## Matching a required ionisation energy across films that contain nitrogen

To determine which of 11 films that contain nitrogen has an ionisation energy of 5.45 eV (tolerance 0.10 eV), successive LDA calculations were performed in VASP, one candidate at a time. The band gap of each candidate, as obtained in earlier calculations, appears in the table below.

```
candidate         crystal structure                   film  band gap (eV)
Si15P2N18(0001)                   –  7 Å, P at the surface           1.40
In4As3N(11-20)                  R3m                  4.1 Å           1.48
AlN(10-10)                 wurtzite                 21.4 Å           2.81
In3As2N(11-20)                 P3m1                  8.0 Å           0.51
YSc5N6(100)                    C2/m                  9.6 Å           0.22
YScAlN3(11-20)                 P3m1                  9.5 Å           0.84
Ga5AsP2N2(11-20)                R3m                  3.6 Å           2.11
Si3N4(0001)                       –  7 Å, N at the surface           1.82
YScAl2N4(110)                     –  8 Å, Y at the surface           0.21
InN(11-20)                 wurtzite                  5.2 Å           0.35
LaLuN2(110)                  P4/mmm                  5.0 Å           0.15
```

Earlier data for films that contain nitrogen suggest that the band gap and the ionisation energy vary together: where the band gap is larger, the ionisation energy is mostly higher as well. The choice of candidates followed this pattern.

The initial candidate was AlN(10-10), whose ionisation energy came out at 5.89 eV. To lower the value, a candidate with a smaller band gap was selected. Si3N4(0001), with 1.82 eV, gave 5.99 eV. Against expectation, Si3N4(0001) took the value further from the target. The band gap therefore does not determine the outcome on its own, and the search proceeded. Since the value was too high, In4As3N(11-20) was calculated next, its band gap of 1.48 eV being smaller. The result was 5.49 eV. This crystal thus satisfies the target of 5.45 eV and concludes the search.